This search goes through 11 crystals of four elements one at a time, calculating the maximum zone-centre phonon frequency without LO shift with PET-MAD-S 1.6+D3(BJ) in UPET, until one reaches 261.4 cm⁻¹ within 20.0 cm⁻¹.

From earlier work, the mean nearest-neighbour distance of each candidate is as follows.

| candidate | mean nearest-neighbour distance (Å) |
|---|---|
| BaZnCl2F2 (R-3m) | 2.2960 |
| AgBiPCl (R3m) | 2.7291 |
| AlBiTeSe2 (R3m) | 2.7612 |
| SnPbSbP (R3m) | 2.6421 |
| HfSnSe2S2 (P-3m1) | 2.6183 |
| Sc2In2N3F3 (C2) | 2.0817 |
| ZnHg3SeS3 (Pm) | 2.4527 |
| Lu2ScInN4 (R3m) | 2.2997 |
| Cd4Hg2TeS5 (P3m1) | 2.5541 |
| InSbTe2Se (R3m) | 2.9175 |
| GaInAu2S4 (I-42m) | 2.3686 |

Previous results suggest that, for crystals of four elements, the maximum zone-centre phonon frequency without LO shift is mostly lower where the mean nearest-neighbour distance is larger. Candidates are picked with this in mind.

The calculation for SnPbSbP, the first candidate, gives 359.5 cm⁻¹. As the result is above the target, the next candidate should have a larger mean nearest-neighbour distance. AlBiTeSe2, at 2.7612 Å, comes out at 305.9 cm⁻¹. The last two results, joined by a straight line, point to a mean nearest-neighbour distance of about 2.8601 Å. Running InSbTe2Se (2.9175 Å), the nearest remaining, gives 188.1 cm⁻¹. Stopping here. The target was 261.4 cm⁻¹, and the results together with the guiding rule put the mean nearest-neighbour distance between 2.7612 Å and 2.9175 Å. No candidate still to be tried falls within that window. The nearest we got was AlBiTeSe2's value of 305.9 cm⁻¹.